Tuning the minimum direct gap of Sc2GaInO6 (P-3m1) through the biaxial strain in the (0001) plane

The aim of this part of the work was to locate the biaxial strain in the (0001) plane for which the minimum direct gap of Sc2GaInO6 (P-3m1) equals 2.10 eV within a tolerance of 0.03 eV. The calculations were carried out with LDA in GPAW. Since runs are possible only at -2, -1, 0, +1 and +2 %, the answer is restricted to these values.

The search started from 0 %, which gives a value of 2.33 eV. With the value above the target and only one run available, we probed the dependence with a calculation at +1 %, which gives 2.17 eV. Because the value moved towards the target but fell short, we went on to +2 %, where the calculation yields 2.02 eV. Between the neighbouring settings +1 % and +2 % the result passes the target of 2.10 eV, yet neither setting gives a value within the tolerance, so the search concluded without a match. The nearer result belongs to +1 % (2.17 eV), and interpolating linearly suggests the target would be met at about +1.5 %.